## Finding the share of Ga replaced by Al that gives GaCuO2 (R-3m) a chosen bulk modulus

Using PBEsol in VASP 6.6.1, we search for the share of Ga replaced by Al at which the bulk modulus of GaCuO2 (R-3m) comes to 177 GPa, allowing a deviation of 1 GPa. We can run the calculation only at 0, 33.3, 66.7 and 100 %.

The search opens with a run at 0 %. It yields 167 GPa. An extreme setting starts the search, and its result falls short of the target. This leaves candidates on one side only. Among them, 33.3 % comes next and gives 172 GPa. A straight line through the two latest runs meets the target near 67 %. The closest setting on offer is 66.7 %. It returns 177 GPa. With this value inside the tolerance, the search stops. It takes three runs in all.